For WMo3Se8 (Pmm2), we look for the biaxial strain in the (010) plane that brings the in-plane stress to 3.2 GPa, allowing a tolerance of 0.3 GPa. Each run is a calculation with PBE+D3(BJ) in VASP. It is worth stating the constraint explicitly: the only settings available for runs are -1.5, -0.75, +0.75 and +1.5 %.

A first run at -1.5 % yields -3.5 GPa.

The value so far is too low. Since more stretching needs more tensile stress, the next setting should lie on the side this indicates, and so we take -0.75 %, which gives -1.7 GPa.

A straight line through the last two runs reaches the target at about +1.29 %. The nearest available setting is +1.5 %, and it gives 3.2 GPa.

This is within the tolerance, and the search is complete after three runs.